# Worked example: searching crystals that contain zinc for a given transverse speed of sound

Suppose a transverse speed of sound of 3.221 km/s is required, within 0.050 km/s. Which of 9 crystals that contain zinc provides it? We calculate candidates one at a time, using SevenNet with SevenNet-l3i5. The table gives the known mean atomic mass of the candidates.

| candidate | mean atomic mass (u) |
|---|---|
| Zn7SeS6 (R3m) | 52.07 |
| Hf2ZnO5 (Cmcm) | 62.79 |
| Lu4Zn2CuIr (R-3m) | 135.80 |
| Zn4CdCuO6 (Cm) | 44.46 |
| Zn3TeSeS (P3m1) | 72.46 |
| Ca4ZnO5 (R-3m) | 30.57 |
| Mg2ZnCdO4 (R3m) | 36.30 |
| Zn2Cd2SeS3 (P3m1) | 66.34 |
| ScZnInO4 (R3m) | 41.31 |

For crystals that contain zinc, a higher mean atomic mass mostly goes with a lower transverse speed of sound, as earlier results show. We use this to choose.

For Lu4Zn2CuIr, the first candidate, the result is 1.500 km/s. To bring the value up, the next candidate has a lower mean atomic mass: Zn7SeS6 (52.07 u). It returns 2.611 km/s. Too low, then. Next is Ca4ZnO5, whose mean atomic mass of 30.57 u is lower, and it yields 3.240 km/s. Here we have found the crystal in question, and no further run is needed.